## Selecting from crystals that contain indium by their band gap

Using PBE+D2 in Quantum ESPRESSO, we calculate the band gap of 10 crystals that contain indium one at a time until one comes to 1.6 eV, within 0.1 eV. All structures used here had first been relaxed with PBEsol. For every candidate we already know the mean atomic mass, given in the following table.

```
candidate,mean atomic mass (u)
InAgO2 (P6_3/mmc),64
In3SbP2 (P3m1),88
In4SbAs2P (Pm),95
InBSbP (Pmm2),70
InNi2SbO6 (R3),45
In3SbAs2 (P3m1),103
Al2GaInO6 (Cm),33
GaInSbP (Pmm2),84
AlIn3O6 (R3),47
InAlN2 (Pmn2_1),42
```

To choose the next candidate, we rely on a trend seen in earlier results for crystals that contain indium: a higher mean atomic mass mostly comes with a smaller band gap.

We start with In3SbAs2, which gives 0.0 eV.

That is too low, so next comes a crystal with a lower mean atomic mass: InAgO2, whose mean atomic mass is 64 u. It gives 0.4 eV.

The value is too low. Al2GaInO6 has a lower mean atomic mass, namely 33 u, so it comes next, giving 2.7 eV.

Drawing a straight line through the last two points, we expect the target at a mean atomic mass of roughly 48 u. AlIn3O6, with 47 u, is nearest among those left. Its result is 1.8 eV.

After four runs, the search stops without finding the crystal. The rule behind the search places its mean atomic mass between 47 u and 64 u, and no candidate left untried has a value there. The nearest we came was AlIn3O6, with 1.8 eV.